## Pressure needed to reach a target lattice parameter c for Ti2FeSe2S2 (C2/m)

Sought here is the pressure that gives Ti2FeSe2S2 (C2/m) a lattice parameter c of 5.5252 Å within 0.0100 Å. The values come from PBEsol in VASP. Runs are possible only at 0, 5, 10 and 20 GPa.

First run: 0 GPa, giving 5.8160 Å. Next is 5 GPa, chosen because pressure usually shortens the lattice parameters and the value so far is too high. It gives 5.7236 Å. Following a straight line through the last two runs leads to about 15.7 GPa. At 20 GPa, nearest to that, the result is 5.5228 Å. This falls within the tolerance, so the search for 5.5252 Å ends with three runs.

Each run named in the text is listed here, earliest first.

| pressure (GPa) | c (Å) |
|---|---|
| 0 | 5.8160 |
| 5 | 5.7236 |
| 20 | 5.5228 |